The aim is to find the strain along [010] under uniaxial stress at which the band gap of Al3GaP4 (Cm) reaches 1.298 eV, within 0.020 eV. Calculations with LDA in ABINIT are used to answer this. Before these calculations, the structures had been relaxed with PBEsol. Calculations are available only at the settings 0, +1.2, +2.4 and +3.6 %.

The first run, at 0 %, gives 1.522 eV. First run: extreme setting, value too high. Only the settings on one side remain, so +1.2 % comes next. Result: 1.438 eV.

The last two results, joined by a straight line, point to about +3.2 %. Since the nearest available setting is +3.6 %, the next run is made there. It gives 1.146 eV. A straight line fitted to the previous two runs crosses the target at about +2.4 %. The next calculation uses the closest available setting, +2.4 %, and yields 1.303 eV. Since this value is within the tolerance of the target value, no further runs are needed.

The table below lists all runs described above, in the order in which they were carried out.

```json
[
  {"strain (%)": 0, "band gap (eV)": 1.522},
  {"strain (%)": 1.2, "band gap (eV)": 1.438},
  {"strain (%)": 3.6, "band gap (eV)": 1.146},
  {"strain (%)": 2.4, "band gap (eV)": 1.303}
]
```